We want the mean nearest-neighbour distance of SrZrSi2 (Amm2) to come to 2.698 Å, within 0.001 Å, by changing the biaxial strain in the (001) plane. Calculations with PET-OMat-S in UPET show when it does. Keep in mind that runs can be done at -0.5, 0, +0.5 and +1 % and nowhere in between.

The first run, at 0 %, gives 2.694 Å. The current value is too low. Since stretching a crystal usually moves its atoms apart, we choose +1 %, and the result is 2.703 Å. A straight line through the last two runs reaches the target at about +0.44 %. The nearest available setting is +0.5 %, which gives 2.699 Å. That is close enough to 2.698 Å, so we stop.

The following table summarises each run in the order of calculation.

```
strain (%)	mean nearest-neighbour distance (Å)
0	2.694
1	2.703
0.5	2.699
```